The aim is to find the biaxial strain in the (0001) plane at which the bulk modulus of AlN (wurtzite) reaches 191.17 GPa, within 2.00 GPa. This is determined by calculations with PBEsol in Quantum ESPRESSO. Calculations can be carried out only at the following settings: -1, 0, +1 and +2 %.

Starting at 0 %, the calculation gives 201.89 GPa.

The value lies above the target. To establish the direction, a second run is made at +1 %, with the result 190.09 GPa.

As this is within the tolerance of the target value, no further runs were made. The search required two runs.